We calculate the volume per atom of 10 crystals of space group P6mm one by one with PBE in VASP until one reaches 13.71 Å³ within 0.90 Å³.

For every candidate, the mean atomic mass is known in advance. The table lists it.

```
candidate,mean atomic mass (u)
Be4Mo,26
AlB3P4,23
Tb3YPb,155
ZrNbGe2,82
C,12
TiIn2Te3,110
Ga3InAsP,72
SnSe2,92
TaMnN2,66
Si7N,26
```

For crystals of space group P6mm, earlier results show that the volume per atom mostly rises with the mean atomic mass, with a higher mean atomic mass giving a larger volume per atom. This steers the search.

We start with Tb3YPb, which gives 42.83 Å³.

We are above the target and move to a lower mean atomic mass: Be4Mo, at 26 u, yields 13.14 Å³.

This crystal is the one the search looks for, so it ends here.